Finding the biaxial strain in the (001) plane that gives ScGe2SbTe2 (P4mm) a chosen strain normal to the plane

We want to find the biaxial strain in the (001) plane at which ScGe2SbTe2 (P4mm) has a strain normal to the plane of 0.935 %, with a tolerance of 0.090 %. To do this, we run PBEsol calculations in VASP at several settings. Keep in mind that the search is limited to the settings -1, -0.5, +0.5 and +1 %, because runs can only be carried out at these.

The first run, at -0.5 %, gives 0.463 %. The result so far is too low. Since a crystal that is stretched in a plane usually gets thinner across it, the next setting should lie on the side that corrects this, so we ran -1 %, which gave 0.979 %.

This result meets the target within the tolerance, so we stopped the search at this point. If we interpolate between the runs, the setting for exactly 0.935 % comes out at about -0.957 %.